**A search through crystals of space group Fmmm for a wanted density**

Which of 10 crystals of space group Fmmm has a density of 6.17 g/cm³, within 0.30 g/cm³? To answer this, the density was calculated one candidate at a time using PET-MAD-S 1.6 in UPET. For each candidate, the mean atomic mass is already known, as shown in the table below.

```
candidate    mean atomic mass (u)
W2MoSi6                      70.2
Nb2F                         68.3
ZrTi2Sn2Pb2                 119.8
ZrTi2Zn2Sn2                  79.3
Ta2F                        127.0
ZrWC                         95.7
V2F                          40.3
AlGaCu                       53.4
AgMo4                        98.3
Ti8Si7Ge                     40.8
```

Earlier results for crystals of space group Fmmm show that those with a higher mean atomic mass mostly also have a higher density, and this trend was used to guide the choice of candidates. The first candidate is AgMo4, whose density comes out as 10.14 g/cm³. Because the last result is too high, AlGaCu was taken next, as its mean atomic mass of 53.4 u is lower, and the calculation gives 6.04 g/cm³. As this falls within the allowed deviation from 6.17 g/cm³, this crystal is the one that was sought, and the search stopped here.